### Candidate search for a given band gap among crystals of space group R-3

Among 11 crystals of space group R-3, one with a band gap of 1.2 eV ± 0.1 eV is sought. Each candidate is calculated in turn, using PBEsol in GPAW 26.7.0. Structures: relaxed with r2SCAN prior to these calculations. Candidates and their known mean atomic mass:

| candidate | mean atomic mass (u) |
|---|---|
| NbGaCl6 | 47 |
| MgCdC2S6 | 35 |
| NiSnO3 | 45 |
| Te | 128 |
| MgSnB2O6 | 26 |
| AlRuBi2O6 | 64 |
| BaSnB2O6 | 37 |
| SrSnB2O6 | 32 |
| CaZnC2O6 | 23 |
| Ca2LaRuO6 | 42 |
| CaSnB2O6 | 28 |

Earlier results for crystals of space group R-3 show that those with a higher mean atomic mass mostly have a smaller band gap. This guides the choice of candidates.

First candidate: BaSnB2O6. Its band gap is 3.7 eV. A candidate with a higher mean atomic mass should bring the value down. The next one is AlRuBi2O6, whose mean atomic mass is 64 u, and it gives 0.0 eV. From a straight line through the last two points, the target corresponds to a mean atomic mass of about 55 u. NbGaCl6, at 47 u, comes nearest among those left and yields 1.1 eV. With a target of 1.2 eV, this crystal meets the criterion, and no further crystals are needed.